The task is to find the biaxial strain in the (001) plane at which the mean nearest-neighbour distance of NiGe (Pnma) reaches 2.3051 Å, within 0.0009 Å. We answer this with PBEsol calculations in VASP. Runs can only be done at the following settings: -3.6, -2.4, -1.2 and 0 %.

Our starting point is 0 %, with a result of 2.3239 Å. We know that stretching a crystal usually moves its atoms apart. With the current value too high, that points towards -2.4 %, and the run there gives 2.3113 Å. Fitting a straight line to the last two points gives about -3.6 %. The closest setting we can use is -3.6 %, with a result of 2.3056 Å. The result lies within the tolerance, which completes the search.